Search over strain along [0001] under uniaxial stress for a target mean nearest-neighbour distance of TiCrAlC (P3m1)

The task is to find the strain along [0001] under uniaxial stress at which the mean nearest-neighbour distance of TiCrAlC (P3m1) reaches 2.1961 Å, within 0.0010 Å. This is determined by calculations with SevenNet-0 in SevenNet. Calculations are available only at the following settings: -3, -1.5, 0, +1.5 and +3 %.

Run 1 at +3 % gives 2.2055 Å. The last value is too high. Because stretching a crystal usually moves its atoms apart, the search moves to +1.5 %. The result there is 2.2012 Å. A straight line through the last two runs reaches the target at about -0.3 %. The nearest available setting is 0 %, which gives 2.1963 Å. The deviation from the target is within the tolerance, which ends the search.